A crystal with a maximum zone-centre phonon frequency without LO shift of 298 cm⁻¹ within 6 cm⁻¹ is sought among 14 crystals that contain selenium. The calculations, performed one candidate at a time, employ SevenNet-0+D3(BJ) in SevenNet. The mean nearest-neighbour distance of each candidate, known from earlier calculations, is listed below.

```
candidate,structure,mean nearest-neighbour distance (Å)
In3Se2S,Cm,2.59
ZrPtSe4,P2/m,2.57
ZrHfTi2Se8,Cmm2,2.54
ZnSnSe2,R3m,2.56
WTeSe,P-3m1,2.61
Sn2Se3S,C2/m,2.68
CdSe,wurtzite,2.65
GaIn3Se2S2,Pm,2.50
RbLuSe2,R-3m,2.96
HfPtSe2S2,Pm,2.47
Ga4Se3S,P3m1,2.43
MgZnSe2,Pmn2_1,2.48
GaInSeS2,Cmc2_1,2.37
Hf3Se2S4,Cm,2.56
```

The choice of the next candidate is informed by earlier results for crystals that contain selenium, in which the maximum zone-centre phonon frequency without LO shift tends to be lower where the mean nearest-neighbour distance is larger.

For the first candidate, ZnSnSe2, the calculation yields 233 cm⁻¹.

The result being too low, the search proceeds to GaInSeS2, whose mean nearest-neighbour distance of 2.37 Å is smaller. It returns 343 cm⁻¹.

With the result too high, GaIn3Se2S2 is selected for its larger mean nearest-neighbour distance (2.50 Å). Its calculated value is 286 cm⁻¹.

Drawing a straight line through the last two points, the target corresponds to a mean nearest-neighbour distance near 2.47 Å. Of those left, HfPtSe2S2 is closest at 2.47 Å, and its result is 297 cm⁻¹.

This identifies the crystal sought, and no further candidates need to be examined.